The question is simple: for which biaxial strain in the (11-20) plane does the density of WO3 (P6/mmm) come to 6.67 g/cm³, within a margin of 0.03 g/cm³? Calculations with PBEsol in the unnamed code supply the answer. The calculations can only be run at a fixed set of settings, however: -2.4, -1.2, 0, +1.2 and +2.4 %.

Starting at 0 %, we obtain 6.43 g/cm³. So far the value is too low. Since stretching a crystal usually lowers its density, the next setting to try is -2.4 %, which gives 6.69 g/cm³. That lies within the tolerance, and no further runs are needed. Between the runs, an interpolation puts exactly 6.67 g/cm³ at about -2.22 %.